Finding a target elastic constant C33 among crystals that contain cadmium

Our goal is an elastic constant C33 of 73.00 GPa, within 3.00 GPa, among 11 crystals that contain cadmium. We compute the elastic constant C33 of one candidate after another with PBE in GPAW 26.7.0.

We already know the formation energy of each candidate from previous calculations. The values are as follows.

```
candidate	structure	formation energy (eV/atom)
Mg2ZnCdS4	P3m1	-1.075
CdMoSnO6	P312	-1.559
Zn5CdSeS5	P3m1	-0.758
ZnCd	WC type	0.093
HgCdSe2	P-4m2	-0.436
CdPb2Se3	P-3m1	-0.527
Cd2TeSe	P3m1	-0.528
HgCdTe2	P-4m2	-0.329
ZnBeCdTe3	P3m1	-0.370
Zn3CdS4	P3m1	-0.759
Zn2CdTeSe2	P3m1	-0.581
```

Earlier results for crystals that contain cadmium show that those with a higher formation energy mostly have a lower elastic constant C33. We use this to guide the choice.

First we calculate HgCdSe2, which gives an elastic constant C33 of 54.49 GPa.

The value is too low. Next comes Zn5CdSeS5, whose formation energy of -0.758 eV/atom is lower, and it gives 123.53 GPa.

A linear estimate from the last two results points to a formation energy of about -0.522 eV/atom. We take CdPb2Se3, at -0.527 eV/atom the closest remaining candidate, and obtain 73.47 GPa.

The result lies within the tolerance of the target, which makes this the crystal we seek.